### Finding the strain along [11-20] under uniaxial stress that gives TaB2 (P6/mmm) a chosen mean nearest-neighbour distance

For TaB2 (P6/mmm), the task is to find the strain along [11-20] under uniaxial stress at which the mean nearest-neighbour distance equals 1.984 Å to within 0.002 Å. The runs below are PBEsol calculations done in Quantum ESPRESSO 7.5. Keep in mind that the settings are fixed in advance. Only -3.6, -2.4, -1.2 and 0 % can be used.

As a starting point, we take 0 %. The result is 1.995 Å. We know that stretching a crystal usually moves its atoms apart. With the current value too high, this points to -1.2 % as the next setting, which gives 1.983 Å. That is close enough to 1.984 Å, and no further runs are needed.